Which of 11 crystals of space group P2/m has a mean nearest-neighbour distance of 2.66 Å, within 0.04 Å, is determined by calculating the mean nearest-neighbour distance for one candidate at a time with MACE-MPA-0 in MACE.

The table below lists the known mean atomic mass of each candidate.

```json
[
  {"candidate": "Zn4SiSnO8", "mean atomic mass (u)": 38.31},
  {"candidate": "Pb4TeSeO2", "mean atomic mass (u)": 133.42},
  {"candidate": "CoCu5", "mean atomic mass (u)": 62.78},
  {"candidate": "Al5Co", "mean atomic mass (u)": 32.31},
  {"candidate": "Cd4SiGeO8", "mean atomic mass (u)": 48.45},
  {"candidate": "ZrTi2N3", "mean atomic mass (u)": 38.16},
  {"candidate": "TiTaMo2", "mean atomic mass (u)": 105.18},
  {"candidate": "Al5Ag", "mean atomic mass (u)": 40.46},
  {"candidate": "Nb12AlAgPt2", "mean atomic mass (u)": 102.49},
  {"candidate": "MnFeB8", "mean atomic mass (u)": 19.73},
  {"candidate": "HfSi3O8", "mean atomic mass (u)": 32.56}
]
```

For crystals of space group P2/m, earlier results indicate that the mean nearest-neighbour distance is mostly larger where the mean atomic mass is higher. Candidates are chosen accordingly.

The first candidate is Zn4SiSnO8, with a calculated mean nearest-neighbour distance of 1.94 Å. With the result too low, Nb12AlAgPt2 is calculated next, as its mean atomic mass of 102.49 u is higher. The value obtained is 2.65 Å. This crystal is therefore the one sought, and the search ends after two runs.